This workflow looks for the strain along [001] under uniaxial stress that brings the transverse strain of TiSi2 (Fddd) to 0.391 %, with a tolerance of 0.040 %. The calculations use PET-OMat-S in UPET 0.3.1. Runs are available only at the following settings: -2, -1, +1 and +2 %.

The starting point is -1 %, and the result there is 0.203 %. A result that is too low can be corrected with a known relation, namely that a crystal that is stretched in one direction usually shrinks across it. Following it, the search continues at -2 %, which gives 0.407 %. This result is within the tolerance, so the search ends here.